Here the goal is a Fermi velocity of 3.75 ×10⁵ m/s, to within 0.20 ×10⁵ m/s, and the candidates are 11 crystals of space group P3m1. Using PBE in CP2K, we calculate them one at a time. The structures themselves were not relaxed in these calculations. That step had been done earlier with PBEsol.

Each candidate's mean atomic mass is known in advance, as the table shows:

```
candidate  mean atomic mass (u)
ZnHgSeO                   90.23
TaNbCN                    74.97
NbMoCN                    53.72
ZnCrSe2                   68.83
GaCuPtAs                 100.82
Nb2CN                     52.96
MnCrAsP                   53.21
TiRuCN                    43.74
InNiAuSn                 122.30
NiAuPdSn                 120.20
AlCuPt                    95.20
```

The choice is guided by a pattern seen earlier in crystals of space group P3m1. Those whose mean atomic mass is higher mostly have a higher Fermi velocity.

First up is GaCuPtAs, and its Fermi velocity is 6.98 ×10⁵ m/s. The result is above the target, so we turn to a crystal with a lower mean atomic mass, namely Nb2CN (52.96 u), which gives 3.79 ×10⁵ m/s. This crystal fits the target of 3.75 ×10⁵ m/s, and the search ends here.